### Screening crystals that contain aluminium for a chosen minimum direct gap

The question here is which of 13 crystals that contain aluminium has a minimum direct gap of 1.3 eV, within 0.1 eV. We calculate the minimum direct gap one candidate at a time with PBE0@PBE in GPAW. The geometry of each crystal comes from an earlier relaxation with LDA. Here is the mean atomic mass of each candidate, known before the search starts.

| candidate | structure | mean atomic mass (u) |
|---|---|---|
| Al2GaInN4 | I-4 | 36.8 |
| Al2InAs3 | I-4m2 | 65.6 |
| Zn2Al3GaO8 | Cm | 29.2 |
| Al4GaP5 | Imm2 | 33.3 |
| Al4AsP3 | Amm2 | 34.5 |
| Ga3AlN4 | Cm | 36.5 |
| AlBAs2 | R3m | 46.9 |
| AlIn2SbAs2 | Imm2 | 88.0 |
| Al2InAs3 | P3m1 | 65.6 |
| TaAlGe2O6 | Fm-3m | 44.9 |
| InAlN2 | P3m1 | 42.5 |
| Ga3AlAs4 | Cm | 67.0 |
| NaAlSeS | R3m | 40.3 |

We can use a trend from earlier results: among crystals that contain aluminium, when the mean atomic mass goes up, the minimum direct gap mostly goes down. So when the minimum direct gap should be smaller, we pick a candidate whose mean atomic mass is higher.

We begin with Ga3AlAs4. The calculation gives 2.2 eV. The result exceeds the target. The next choice, AlIn2SbAs2, has a higher mean atomic mass of 88.0 u and gives 1.3 eV. So this crystal is the one we wanted, and we are done.